# Finding a wanted minimum direct gap among crystals of space group Cm

The search covers 9 crystals of space group Cm for a minimum direct gap of 0.950 eV, within 0.030 eV. Each candidate is run separately with G0W0@PBE in ABINIT. Structures come from an earlier relaxation with PBEsol. The table gives the known mean atomic mass for every candidate.

| candidate | mean atomic mass (u) |
|---|---|
| CsSrCl3 | 65 |
| RbGeI2Br | 98 |
| AlIn2AsP2 | 66 |
| TlGeI2Br | 122 |
| Ga3SbAsP | 73 |
| Al3SbAsP | 51 |
| SiGe | 50 |
| CsGeI2Br | 108 |
| Al2InAs2P | 58 |

Earlier results for crystals of space group Cm show that a higher mean atomic mass mostly goes with a smaller minimum direct gap, which guides the choice.

SiGe comes first. Its minimum direct gap is 1.467 eV.

This is too high. The next candidate should have a higher mean atomic mass. Al2InAs2P, at 58 u, gives 1.905 eV.

Moving away from the target, Al2InAs2P shows that mean atomic mass is not the only factor. The search goes on. To come down, the next choice is Ga3SbAsP, whose mean atomic mass of 73 u is higher. It gives 0.933 eV.

With this result the search has found its crystal, after three runs.